Searching among crystals that contain boron for a crystal with a chosen minimum direct gap

Calculations at the MS2 level in GPAW are used here to find, one by one, which of 9 crystals that contain boron has a minimum direct gap of 0.946 eV, within 0.100 eV. These results rest on structures relaxed earlier with PBEsol.

Each candidate comes with a known mean atomic mass, listed here.

| candidate | structure | mean atomic mass (u) |
|---|---|---|
| Ga3InB2P6 | P-4m2 | 44.3 |
| B3SbAs2 | P3m1 | 50.7 |
| BN | wurtzite | 12.4 |
| BAs | zinc blende | 42.9 |
| Ga2BAs3 | P3m1 | 62.5 |
| In2BP3 | P3m1 | 55.6 |
| GaB3SbAs3 | Pmm2 | 56.1 |
| AlBSbAs | R3m | 58.6 |
| AlGaB2N4 | P3m1 | 21.8 |

For crystals that contain boron, earlier results indicate that minimum direct gap mostly falls where mean atomic mass is higher. The search uses this to pick candidates.

1. For the first candidate, BN, the minimum direct gap comes out at 9.021 eV.
2. Since the result is too high, AlBSbAs is chosen next for its higher mean atomic mass of 58.6 u, and it gives 1.607 eV.
3. Since the result is above the target, Ga2BAs3 is chosen next for its higher mean atomic mass of 62.5 u. Its result is 0.497 eV.

After three runs, the search has not found the wanted crystal. The results so far, together with the rule that guided the search, place its mean atomic mass between 58.6 u and 62.5 u, yet none of the untried candidates falls in that range. The closest result came from Ga2BAs3, with 0.497 eV.